This section searches 13 crystals that contain bismuth for one whose band gap is 0.341 eV, within 0.080 eV. Each candidate is calculated separately with LDA in CP2K 2026.2.

Earlier calculations give the following values of mean nearest-neighbour distance for the candidates.

```
candidate	structure	mean nearest-neighbour distance (Å)
ScGeBiTe4	I-4m2	2.8953
Bi3Sb	Pm	2.9872
ScBiTeSe2	R3m	2.7948
Rb2KBiF6	Fm-3m	2.4596
Sc6GaBiC2	P4/mmm	2.3860
CaZnGeBi2	P-6m2	2.7613
AlBi3O6	R3	2.0456
AlBiTeSe2	R3m	2.7464
ScBiTe2S	R3m	2.8158
Al3GaBiAs3	R3m	2.4676
BiFeO3	P4mm	1.9704
Bi3SbSe6	R3m	2.8686
AlBiS3	P3m1	2.4172
```

Earlier results for crystals that contain bismuth show that a larger mean nearest-neighbour distance mostly goes with a smaller band gap. This tendency guided the choice of candidates.

The search begins with AlBiS3, which gives 1.291 eV.

This result is too high, so a crystal with a larger mean nearest-neighbour distance is taken next: AlBiTeSe2, with 2.7464 Å. It gives 0.342 eV.

Its value lies within the tolerance, and it is thus the crystal sought.